**Choosing among crystals of space group P-3m1 that contain antimony to match a set formation energy**

The aim is to find a crystal among 11 crystals of space group P-3m1 that contain antimony whose formation energy is -0.364 eV/atom, accurate to 0.020 eV/atom. Candidates are run one at a time with PET-OMat-S in UPET.

From previous calculations, the mean nearest-neighbour distance of each candidate is as follows.

```
candidate   mean nearest-neighbour distance (Å)
CaZn2Sb2                                 2.8250
Cs3Sb2I9                                 3.2664
ScMn2Sb2                                 2.7416
CaSn2Sb2                                 3.1449
SrZn2Sb2                                 2.8617
FeHgSb2                                  2.6918
NbMnSb2                                  2.7174
LaAl2Sb2                                 2.8836
CaCd2Sb2                                 2.9902
Mg3Sb2                                   2.9048
BaSrIn4Sb4                               3.0060
```

Earlier results for crystals of space group P-3m1 that contain antimony show that those with a larger mean nearest-neighbour distance mostly have a lower formation energy, which guides the choice. Starting with CaCd2Sb2, the result is -0.453 eV/atom. Since the value is too low, a crystal with a smaller mean nearest-neighbour distance comes next. That is Mg3Sb2, at 2.9048 Å, and it yields -0.351 eV/atom. This crystal is the one sought, which ends the search after two runs.